The question was which of these 8 crystals that contain hafnium reaches a bulk modulus of 226.87 GPa, give or take 4.00 GPa. I worked through them one by one with PET-MAD-S 1.6 in UPET 0.3.1. Earlier calculations give the mean nearest-neighbour distance for each candidate, as follows:

```
candidate	structure	mean nearest-neighbour distance (Å)
HfTi2TaSi4Ge4	C222	2.592
ZrHfTi2N4	Cm	2.156
ZrHf3Re8	P3m1	2.730
Zr3HfIn4N8	I4mm	2.283
HfTiAsC	P3m1	2.331
HfTa3C4	P4/mmm	2.233
HfSiC2	P3m1	1.984
HfWCN	P4/mmm	2.205
```

Earlier results for crystals that contain hafnium show that those with a larger mean nearest-neighbour distance mostly have a lower bulk modulus, so I used that to guide my choice.

I began with Zr3HfIn4N8 and found a bulk modulus of 196.37 GPa.

Too low. Next I took ZrHfTi2N4, whose mean nearest-neighbour distance is smaller (2.156 Å), and got 226.52 GPa.

So this one fits, and I did not need to look further.